The task: among 10 crystals with the rock-salt structure, find one with a lattice parameter a of 5.38 Å, give or take 0.06 Å. Each candidate is calculated separately with PET-OMAD-S, using UPET 0.3.1. For every candidate the mean atomic mass is already known. Here it is:

```
candidate  mean atomic mass (u)
SrS                        59.8
ScC                        28.5
TiB                        29.3
PbSe                      143.1
SrSe                       83.3
NiO                        37.3
SnSb                      120.2
ScS                        38.5
AgSe                       93.4
AuF                       108.0
```

Among crystals with the rock-salt structure, a higher mean atomic mass has mostly gone with a larger lattice parameter a in earlier results, which tells us where to look.

1. As a first try we take NiO. The calculated lattice parameter a is 4.10 Å.
2. This is too low, so a crystal with a higher mean atomic mass is chosen next: SnSb, with a mean atomic mass of 120.2 u. It gives 6.08 Å.
3. From the last two results, a straight line points to a mean atomic mass of about 90.9 u. Among those left, AgSe is closest with 93.4 u. The calculation gives 5.39 Å.

That matches the target of 5.38 Å, so the search ends with this crystal.